The lattice parameter a of Li2S (antifluorite) as a function of share of S replaced by Se

At which share of S replaced by Se does the lattice parameter a of Li2S (antifluorite) reach 5.80 Å, within 0.01 Å? We answer this with PBEsol calculations in Quantum ESPRESSO. Only the settings 0, 25, 50, 75 and 100 % are available for runs.

The first run, at 100 %, gives 5.95 Å. The first result, taken at an end of the range, was too high. This leaves only one direction open. Running with 50 % gives 5.80 Å. The result lies within the tolerance, and the target of 5.80 Å is met after two runs.